## Among crystals of three elements, one crystal with the wanted band gap

Which of 12 crystals of three elements has a band gap of 1.849 eV, within 0.200 eV? The band gap is calculated with HSE06 in VASP 6.6.1, one candidate at a time. The atomic positions and cell shapes come from a prior relaxation at the PBEsol level.

The table below gives the known mean atomic mass of every candidate.

| candidate | mean atomic mass (u) |
|---|---|
| TiGe2O6 (C2/c) | 32.1 |
| ScInN2 (Pmma) | 46.9 |
| ScAlAs2 (P4/mmm) | 55.4 |
| AlIn2As3 (I-4m2) | 80.2 |
| YGa2N3 (Immm) | 45.1 |
| AlB3P4 (P-43m) | 22.9 |
| Mg4TeS3 (P3m1) | 40.1 |
| ZnCdSe2 (R3m) | 83.9 |
| AlGaO3 (R3c) | 28.9 |
| RbBF4 (Cmcm) | 28.7 |
| ScAlO3 (P6_3/mmc) | 24.0 |
| LaVO4 (I4_1/amd) | 42.3 |

In crystals of three elements, as earlier calculations show, a higher mean atomic mass mostly coincides with a smaller band gap. The search takes this tendency as its guide.

Beginning with AlGaO3, the band gap is found to be 5.768 eV.

The last result lies above the target, which points to a crystal with a higher mean atomic mass. ScInN2, at 46.9 u, produces 1.954 eV.

This is the crystal the search was meant to find, and it took two runs to reach it.